The pressure at which the mean nearest-neighbour distance of Al3Ga4InSb8 (R3m) reaches 2.638 Å, within 0.003 Å, is determined from PBE+D4 calculations performed with CP2K 2026.2. The accessible settings were limited to 0, 1, 2 and 4 GPa, and no intermediate values were considered.

The search is started at 0 GPa, where 2.668 Å is obtained.

Because pressure usually brings the atoms closer together and the current value was too high, 2 GPa was chosen for the next run, giving 2.636 Å.

With this value, the target of 2.638 Å is reached within the tolerance after two runs, and the search was stopped.

If the runs are interpolated, exactly 2.638 Å is reached at about 1.88 GPa.